Among 8 crystals that contain cobalt, a crystal is sought whose formation energy is -0.414 eV/atom ± 0.020 eV/atom. Candidates are calculated one by one with WC in Quantum ESPRESSO. Earlier calculations give the following values of mean nearest-neighbour distance for the candidates.

| candidate | mean nearest-neighbour distance (Å) |
|---|---|
| AlCoCuIr (F-43m) | 2.5174 |
| CoNi2 (CdI2 type) | 2.4448 |
| AlCo2Ag (P-6m2) | 2.4960 |
| AlCoNiIr (F-43m) | 2.5067 |
| CoSi (NiAs type) | 2.2996 |
| Al2Co (antifluorite) | 2.4276 |
| CoSi (CsCl type) | 2.3879 |
| AlCoAgIr (F-43m) | 2.6155 |

Among crystals that contain cobalt, a larger mean nearest-neighbour distance has in earlier results mostly gone with a higher formation energy. The choice of candidates follows this rule.

Run 1: AlCoNiIr, -0.283 eV/atom. Too high. Next: CoNi2, with a smaller mean nearest-neighbour distance (2.4448 Å). Result: -0.004 eV/atom. For CoNi2 the value departs from the target against the expected trend. Factors other than the mean nearest-neighbour distance evidently contribute, and the search proceeds. Since the value lies above the target, CoSi (NiAs type) is chosen for its smaller mean nearest-neighbour distance of 2.2996 Å. It yields -0.414 eV/atom. With this result the crystal matches the target of -0.414 eV/atom within the tolerance, and the search stops.